**Finding the strain along a shortest lattice vector under uniaxial stress that gives GeBi2Te4 (single layer) a chosen band gap**

The band gap of GeBi2Te4 (single layer) is to be brought to 0.54 eV, within 0.01 eV, by choosing the strain along a shortest lattice vector under uniaxial stress. r2SCAN calculations in GPAW are used. The possible settings are -1, 0, +1 and +2 %. Values between them were not calculated.

The first run, at -1 %, gives 0.62 eV. A result that is too high at an extreme setting leaves settings on one side only. The search therefore continued with 0 %. This run gave 0.60 eV. The last step went the right way but not far enough. The next run is at +2 %, further on. It gives 0.47 eV. By a linear estimate, the target lies at about +0.9 %. The run is made at +1 %, the nearest possible setting. It yields 0.54 eV. The value is within the tolerance of the target, so the search stopped.

A full list of the runs follows. The table keeps the order in which they were made.

| strain (%) | band gap (eV) |
|---|---|
| -1 | 0.62 |
| 0 | 0.60 |
| 2 | 0.47 |
| 1 | 0.54 |